Calculations with PBEsol in VASP are used to find the share of Ga replaced by Al at which LiGaC (half-Heusler) has a maximum zone-centre vibration frequency of 653 cm⁻¹, within 4 cm⁻¹. No settings other than 0, 25, 50, 75 and 100 % can be used for runs.

A first run is made at 25 % and gives 628 cm⁻¹. This is too low, and one run does not show which way to go, so a second run is made at 50 %. It gives 651 cm⁻¹. The result is close enough to 653 cm⁻¹, so the search is ended. In total, two runs were made.